Biaxial strain in the (0001) plane and the band gap of Mo2TeSe2S (P3m1)

The aim is to find the biaxial strain in the (0001) plane at which the band gap of Mo2TeSe2S (P3m1) reaches 0.16 eV, within 0.02 eV. This is determined by calculations with HLE16 in VASP 6.6.1. The crystal structures were relaxed beforehand with r2SCAN+rVV10, a different method from the one used for these values. Calculations can be carried out only at the following settings: 0, +1, +2 and +3 %.

The search begins at +3 %, where the result is 0.00 eV. The value from the first run was too low, and that run already used an extreme setting. So the search can only go one way. +2 % comes next and gives 0.16 eV. This result lies within the tolerance, and the search ended.